Among 9 crystals that contain copper, we want one with an elastic constant C33 of 211.7 GPa, give or take 3.0 GPa. The calculations use EAM in LAMMPS 22 Jul 2025 and treat one candidate per run. Earlier calculations have already provided the volume per atom of these candidates. They are listed here.

| candidate | volume per atom (Å³) |
|---|---|
| Cu2Ag3 (P4/nmm) | 15.292 |
| Cu2AgAu (I4/mmm) | 14.592 |
| AlCu2Pt (R3m) | 12.817 |
| Co2Cu4PdPt (P4mm) | 12.371 |
| TiCoNiCu (P4mm) | 12.899 |
| Cu3AgPt2 (P3m1) | 13.451 |
| TiAl2Cu (R3m) | 15.923 |
| Al3Cu4Ag3 (P3m1) | 15.076 |
| Co2Ni3Cu3 (P-4m2) | 11.273 |

The search is guided by a trend seen in earlier results for crystals that contain copper. Those with a larger volume per atom mostly have a lower elastic constant C33.

The search begins with Co2Cu4PdPt, whose elastic constant C33 is 164.4 GPa. Too low, so we choose a smaller volume per atom. The next candidate is Co2Ni3Cu3 (11.273 Å³), which gives 211.7 GPa. This is the crystal the search was looking for.